We search 14 crystals of four elements for a band gap of 0.9 eV, within 0.1 eV. The calculations use r2SCAN in the unnamed code. One candidate is done at a time.

The table gives the mean atomic mass, known for all candidates.

| candidate | structure | mean atomic mass (u) |
|---|---|---|
| Lu5Y2GaN8 | P4/mmm | 77.15 |
| Li4Zn4As3P | P-43m | 45.42 |
| ZnAu2SnS4 | I-42m | 88.28 |
| Al3GaAs2P2 | P-1 | 45.31 |
| CoNi2IrSi8 | R-3m | 49.43 |
| LuAl2GaO6 | R3 | 39.47 |
| SrCdOsO4 | I4mm | 64.89 |
| Ga4CN2O | I-42m | 41.86 |
| KNa2AgO2 | I4mm | 37.49 |
| Ta4Fe2IrOs | R-3m | 152.24 |
| NaLaHf2O6 | Cmmm | 61.49 |
| Mn2CdHgS4 | P3m1 | 68.89 |
| Cd2Ge2AsP3 | C2 | 67.24 |
| ScGa2InS6 | P-3m1 | 49.16 |

Earlier results for crystals of four elements show a trend. Those with a higher mean atomic mass mostly have a smaller band gap. This guides the choice.

Start with LuAl2GaO6. Result: 5.0 eV. Since the result is too high, the next candidate has a higher mean atomic mass. This is ZnAu2SnS4, with 88.28 u. Its result: 0.0 eV. From the last two results, a straight line gives a mean atomic mass of about 79.49 u. The candidate Lu5Y2GaN8, at 77.15 u, is nearest. It gives 0.5 eV. A straight line through the last two results puts the target at a mean atomic mass of about 68.25 u. Of the candidates left, Mn2CdHgS4 comes nearest, at 68.89 u. It gives 0.5 eV. The last result is too low. So a crystal with a lower mean atomic mass is next: NaLaHf2O6, with 61.49 u. It gives 3.5 eV. The last two results define a straight line. It meets the target near a mean atomic mass of 67.90 u. Closest left: Cd2Ge2AsP3, at 67.24 u, giving 0.9 eV. The tolerance is met, so this is the crystal we wanted.